## Setting the density of Ba3ZrSn2O9 (P4/mmm) by biaxial strain in the (001) plane

Target: a density of 6.95 g/cm³ for Ba3ZrSn2O9 (P4/mmm), within 0.02 g/cm³. Setting: biaxial strain in the (001) plane. Method: rigid-ion Morse in LAMMPS. For this, the options are -1.2, 0, +1.2 and +2.4 %, with nothing outside that list.

First up is 0 %, giving 6.85 g/cm³.
So far the result is too low, and stretching a crystal usually lowers its density. That points to -1.2 %, and the run there gives 6.96 g/cm³.
This is close enough to 6.95 g/cm³, and the search ends.